Matching a required bulk modulus within crystals that contain zinc

There are 11 crystals that contain zinc to choose from, and the goal is a bulk modulus of 156.94 GPa within 2.00 GPa. Candidates are calculated in turn with PET-OMAD-S in UPET 0.3.1.

Earlier calculations give the volume per atom for every candidate, listed below.

| candidate | structure | volume per atom (Å³) |
|---|---|---|
| Zn6Te2SeS3 | Pmm2 | 22.5 |
| ZnInPS | R3m | 22.6 |
| Na4MgZn3As4 | I-42m | 20.6 |
| Zn3TeS2 | I-4m2 | 21.9 |
| Zn3Pt4Si3 | P2/m | 15.4 |
| ZnCdHgS3 | Imm2 | 22.9 |
| Zn6Se5S | Cm | 21.8 |
| HfZnCu2Se4 | I-4 | 22.4 |
| ZnPb3Se2S2 | I4/mmm | 24.9 |
| Zn2HgS3 | P3m1 | 21.1 |
| Zn3Al2Pt3 | R3m | 15.7 |

Among crystals that contain zinc, a larger volume per atom has mostly gone with a lower bulk modulus in earlier results, so the next candidate is chosen accordingly. First up is ZnPb3Se2S2. Its bulk modulus comes out at 54.00 GPa. Since the value falls short, a candidate with a smaller volume per atom comes next. That is Zn3Al2Pt3 (15.7 Å³), which gives 113.10 GPa. To bring the value up, the next candidate has a smaller volume per atom: Zn3Pt4Si3 (15.4 Å³). The result is 157.07 GPa. That matches the target within the tolerance, so the search stops with this crystal.